For Ru (hcp), the biaxial strain in the (10-10) plane is sought at which the density equals 12.63 g/cm³ within a tolerance of 0.03 g/cm³. The calculations are done with PET-OMAD-S in UPET 0.3.1. Runs are possible at -1.5, -0.75, 0, +0.75 and +1.5 %, and at no intermediate or other setting.

Starting at +0.75 %, the calculation gives 12.48 g/cm³. With the value too low, the choice of the next setting follows from physics: stretching a crystal usually lowers its density. The run at 0 % gives 12.61 g/cm³. This lies within the tolerance of the target value, and no further runs are needed.